### Dependence of the strain normal to the plane of TaW2N3 (P-6m2) on the biaxial strain in the (0001) plane

Which biaxial strain in the (0001) plane brings the strain normal to the plane of TaW2N3 (P-6m2) to -1.41 %, within 0.10 %, was established by successive LDA calculations with VASP. Only the settings -2, -1, +1 and +2 % can be examined, as the runs are restricted to these values.

The search begins at -1 %, where the value is 0.69 %. It is known that a crystal that is stretched in a plane usually gets thinner across it. As the result so far was too high, the search continued with +1 %, yielding -0.68 %. According to a linear estimate from the last two runs, the target lies near +2.1 %. At +2 %, the nearest setting available, the calculation yields -1.35 %. This is close enough to the target of -1.41 %, and the search ended after three runs.